## A search of crystals that contain manganese for a given maximum atomic spin moment

Among 8 crystals that contain manganese, one is to be found whose maximum atomic spin moment equals 3.0 μB within a tolerance of 0.1 μB. The candidates are calculated one after another, with PBEsol in GPAW 26.7.0. The geometries were taken from an earlier relaxation carried out with rev-vdW-DF2.

For each candidate, the density of states near the Fermi level has been calculated previously. These values are collected in the table.

| candidate | DOS within 0.2 eV of the Fermi level (states/eV per atom) |
|---|---|
| Mn2BiBr (R3m) | 0.727 |
| MnWP2Br2 (P-6m2) | 0.385 |
| MnTeS (P-6m2) | 0.646 |
| Mn2As3P2Cl3 (P31m) | 0.170 |
| Mn2AsBr (R3m) | 0.493 |
| Mn2SbBr (R3m) | 0.509 |
| MnFeSe2 (P-4m2) | 0.811 |
| MnZnO2 (P4mm) | 0.243 |

For crystals that contain manganese, earlier results indicate that the maximum atomic spin moment is mostly smaller where the density of states near the Fermi level is higher. This trend is used in choosing the next candidate.

For MnWP2Br2, taken first, the maximum atomic spin moment comes out as 4.2 μB.

This is too high, so a crystal with a higher density of states near the Fermi level is taken next: Mn2BiBr, whose density of states near the Fermi level is 0.727 states/eV per atom. It gives 3.0 μB.

This crystal meets the target within the tolerance, and no further candidates are examined after two runs.